Target: a maximum zone-centre phonon frequency without LO shift of 765 cm⁻¹ within 20 cm⁻¹, among 11 crystals of space group Imm2. Each candidate was calculated individually with PET-OMat-S using UPET. Earlier calculations give the following values of the bulk modulus for the candidates.

| candidate | bulk modulus (GPa) |
|---|---|
| AlGa2Sb2As | 50 |
| Ta5VC3N3 | 281 |
| AlGa2AsN2 | 113 |
| Al3In2AsP4 | 70 |
| GaIn4Bi2P3 | 44 |
| MgCdHg3Se5 | 43 |
| NbVP2 | 166 |
| Ga3BiSbP | 47 |
| TiVP2 | 143 |
| GaIn2As2P | 55 |
| Ta5MoC3N3 | 291 |

The choice of candidates relied on earlier results for crystals of space group Imm2, in which the maximum zone-centre phonon frequency without LO shift is mostly higher where the bulk modulus is higher.

1. The first candidate is AlGa2AsN2, with a maximum zone-centre phonon frequency without LO shift of 630 cm⁻¹.
2. The value lies below the target. NbVP2, whose bulk modulus is higher at 166 GPa, was calculated next and gives 382 cm⁻¹.
3. NbVP2 moved the result away from the target. The bulk modulus thus does not fully govern the outcome, and the search was continued. Since the value falls short of the target, Ta5MoC3N3 was taken next because of its higher bulk modulus of 291 GPa. The result is 755 cm⁻¹.

This crystal meets the criterion, and the search stops here.